Search over biaxial strain in the (001) plane for a chosen mean nearest-neighbour distance of Hg5Te3Se2 (R3m)

Search over biaxial strain in the (001) plane for Hg5Te3Se2 (R3m): the mean nearest-neighbour distance should come to 2.753 Å within 0.001 Å. Calculations: r2SCAN, the unnamed code. Calculations can be done at 0, +1, +2 and +3 % only.

Starting at 0 %, the result is 2.743 Å. The last result is too low, and stretching a crystal usually moves its atoms apart. The next run therefore uses +2 % and gives 2.762 Å.

A straight line through the last two runs reaches the target at about +1.1 %. Nearest available setting: +1 %, giving 2.753 Å. This is within the tolerance, so the search ends.